The target was a band gap of 0.933 eV, within 0.010 eV, for SnO2 (rutile), to be reached by choosing the biaxial strain in the (001) plane. The calculations were done with LDA in GPAW. Only 0, +1, +2 and +3 % were available as settings for the runs.

The starting point was 0 %, where the value came out as 1.115 eV. The value from the first run, made at the edge of the available settings, was too high. This left settings on one side only. +1 % came next and gave 1.019 eV. The straight line through the two latest points met the target at about +1.9 %. At +2 %, the nearest available setting, the result was 0.930 eV. The run at +2 % gave 0.930 eV, close enough to 0.933 eV, so no further runs were made. The search took three runs.